At which pressure does the change in volume per atom of GaInSbAs (Pmm2) reach -3.112 %, to within 0.300 %? We answer this with PBE calculations in VASP. We can run the calculations at 1.5, 3, 4.5 and 6 GPa, and at no other settings.

At 6 GPa, the first result is -9.748 %.

Starting from an extreme setting gave a value that is too low. That leaves settings on one side only, and the next run, with 3 GPa, gives -5.547 %.

A straight line through the two latest results hits the target at about 1.3 GPa. The closest setting is 1.5 GPa, with a result of -2.991 %.

This is within the tolerance, so the search ends here.